Our task is to find the pressure that brings the volume per atom of Li2BiSbS4 (Pmma) to 19.77 Å³, within 0.02 Å³. Each trial is a calculation with PET-OMAD-S, run in UPET. Runs can only be made at 0, 0.5, 1 and 1.5 GPa.

A first calculation at 0 GPa gives 20.20 Å³. Here the result is too high. Since pressure lowers the volume per atom, we can tell where to look rather than guess. The next run uses 0.5 GPa, and it yields 20.05 Å³. The last two runs define a straight line. It meets the target at about 1.43 GPa, so we take the nearest setting, 1.5 GPa. The result is 19.77 Å³. We are now within the tolerance, and the search is complete.

The table below lists every run described above, in the order in which it was made.

```
pressure (GPa)  volume per atom (Å³)
0                              20.20
0.5                            20.05
1.5                            19.77
```